**Matching a desired formation energy within a set of crystals that contain tungsten**

To find a crystal among 10 crystals that contain tungsten whose formation energy is -1.90 eV/atom, within 0.07 eV/atom, we run r2SCAN+rVV10 calculations in VASP 6.6.1 for one candidate at a time. We already know the mean atomic mass of every candidate, as the table below shows.

| candidate | structure | mean atomic mass (u) |
|---|---|---|
| W4Te7Se | Pm | 142.3 |
| CrWO6 | Amm2 | 41.5 |
| NbW3 | P2/m | 161.1 |
| V2FeW | Heusler | 85.4 |
| TiNbW2Se8 | Pmm2 | 95.0 |
| Ti2WTe2Se2S2 | P3m1 | 84.1 |
| WSnO5 | I4mm | 54.6 |
| W2Si3Ge | Amm2 | 87.4 |
| Re3WTe7S | Pm | 139.0 |
| WO2 | fluorite | 71.9 |

Earlier results for crystals that contain tungsten show that those with a higher mean atomic mass mostly have a higher formation energy. This guides the choice of the next candidate. Starting with V2FeW, we obtain 0.02 eV/atom. The result is too high. Following the rule of thumb, we pick WSnO5, which has a lower mean atomic mass of 54.6 u, and obtain -1.86 eV/atom. This crystal is the one we were looking for, found after two runs.